**Thickness of a film with (0001) faces and the band gap of CdSnO3 (R-3)**

At which thickness of a film with (0001) faces does the band gap of CdSnO3 (R-3) equal 1.33 eV, within 0.03 eV? The question is answered by vdW-DF-cx calculations in SIESTA 5.4.2. The structures used here had been relaxed previously with a separate method, PBEsol. Calculations can be carried out only at the following settings: 5, 10, 15 and 20 Å.

A first calculation at 5 Å gives a value of 2.03 eV. At the limit of the range the value obtained was higher than required. The search therefore moves inward to 15 Å, for which the calculation gives 1.47 eV. The next run continues in the same direction, to 20 Å, as the last step did not go far enough. It gives 1.35 eV. This satisfies the tolerance. In total the search comprised three runs.

The table below lists each run in the sequence in which it was performed.

```
thickness (Å)  band gap (eV)
5                       2.03
15                      1.47
20                      1.35
```